**Screening crystals that contain tungsten for a given Debye temperature**

The search looks among 12 crystals that contain tungsten for one with a Debye temperature of 373 K, within 8 K. Each candidate is calculated in turn with SevenNet-l3i5 in SevenNet 0.13.0. Each candidate's mean atomic mass is known beforehand, as listed below.

\begin{tabular}{lrr}
\hline
candidate & structure & mean atomic mass (u) \\
\hline
WSiGe & Cm & 94.9 \\
ZrWN2 & P-3m1 & 75.8 \\
Ba2TiWO6 & P4/mmm & 60.2 \\
TiWC & P3m1 & 81.2 \\
HfWCN & P4/mmm & 97.1 \\
NbWSi2Ge2 & C2/m & 79.7 \\
FeW3 & Fm-3m & 151.8 \\
Re2W3 & R-3m & 184.8 \\
WMoN2 & P-3m1 & 77.0 \\
WAs2 & I4/mcm & 111.2 \\
Ga3WMo2O12 & C2/m & 43.2 \\
VW4N5 & I4/m & 85.6 \\
\hline
\end{tabular}

In crystals that contain tungsten, the mean atomic mass and the Debye temperature mostly move in opposite directions, as earlier results show. Those with a higher mean atomic mass thus tend to have a lower Debye temperature. This guided the search.

The search begins with TiWC, which gives 401 K. The result is too high. The next crystal, WSiGe, has a higher mean atomic mass of 94.9 u. It yields 396 K. The last two results define a straight line. It reaches the target near a mean atomic mass of 157.9 u. FeW3, with 151.8 u, is closest. It yields 265 K. A linear estimate from the last two results gives a mean atomic mass of about 104.9 u. The closest remaining crystal is WAs2, at 111.2 u. Its result is 287 K. This lies below the target. A lower mean atomic mass is needed. HfWCN has 97.1 u and gives 373 K. This is the crystal that was looked for. No further crystals were checked.